**Search over biaxial strain in the (110) plane for a chosen in-plane stress of CsSnBr3 (cubic perovskite)**

At which biaxial strain in the (110) plane does the in-plane stress of CsSnBr3 (cubic perovskite) come to 0.171 GPa, within 0.040 GPa? This was answered with r2SCAN calculations in VASP. Runs were possible only at -1, -0.5, +0.5 and +1 %.

Run 1 was made at +1 % and gave 0.347 GPa. The last value came out too high. As more stretching needs more tensile stress, the appropriate side was clear, and +0.5 % produced 0.177 GPa. As this lay within the tolerance, the search stopped here, having used two runs.